### A search over pressure for a chosen band gap of Sr2HfSnO6 (C2/m)

Calculations with PBE in VASP were used to determine at which pressure the band gap of Sr2HfSnO6 (C2/m) came to 4.13 eV, within 0.01 eV. The calculations were restricted to the settings 0, 1.5, 3 and 4.5 GPa, and no other values were accessible.

The search began at 0 GPa, which gave 3.83 eV. At the outermost setting the value was too low. This left the settings on one side only, and of these 3 GPa was taken next. It gave 4.03 eV.

A linear estimate from the last two runs put the target at about 4.5 GPa, so the next run was made at the nearest available setting, 4.5 GPa. It gave 4.13 eV. The run at 4.5 GPa gave 4.13 eV, which met the target of 4.13 eV after three runs in all.